A target ionisation energy among sheets that contain nitrogen

The task was to identify, among 10 sheets that contain nitrogen, a crystal with an ionisation energy of 5.803 eV ± 0.070 eV. I calculated candidates one by one using rev-vdW-DF2 in Quantum ESPRESSO. The table below gives the band gap of each candidate, taken from earlier calculations.

| candidate | form | band gap (eV) |
|---|---|---|
| FeTe2C2N2 | single layer | 0.966 |
| B3P2N | single layer | 0.920 |
| MoSiH4N2 | 2 layers | 1.730 |
| InB2N3 | 2 layers | 2.455 |
| Ge2NCl | single layer | 1.044 |
| AlPN2 | single layer | 1.716 |
| ZrNCl | single layer | 1.907 |
| SnH4N2F2 | 2 layers | 3.262 |
| LiH2NO3 | 2 layers | 2.514 |
| AsN | single layer | 1.862 |

Among sheets that contain nitrogen, earlier results indicate that a larger band gap usually comes with a higher ionisation energy. This tells me which candidate to try.

My first calculation was for B3P2N. It gave 4.540 eV. Since the value falls short of the target, I took InB2N3, whose band gap is larger at 2.455 eV. The result was 5.662 eV. From a straight line through the last two results, the target lies at a band gap of about 2.648 eV. The run for LiH2NO3, the nearest remaining candidate at 2.514 eV, gave 5.840 eV. That matches the target of 5.803 eV within the tolerance, so this is the crystal I was after.